Finding the pressure at which Cd2Sn2SeS3 (Cm) reaches a target mean nearest-neighbour distance

Which pressure gives Cd2Sn2SeS3 (Cm) a mean nearest-neighbour distance of 2.7167 Å? We accept results within 0.0010 Å. The calculations use GPAW with PBEsol. The available settings are 0, 2, 4 and 6 GPa. Runs at any other setting are not possible.

We start at 0 GPa. The result is 2.7188 Å. So far the result is too high. Because pressure usually brings the atoms closer together, the next setting is 4 GPa. It gives 2.7055 Å. The runs at 0 GPa and 4 GPa bracket the target. The next run is at 2 GPa, in between. The result is 2.7162 Å. The value matches 2.7167 Å within the tolerance, and no further run is needed. To hit 2.7167 Å exactly, the setting would be about 1.62 GPa, interpolated between the runs.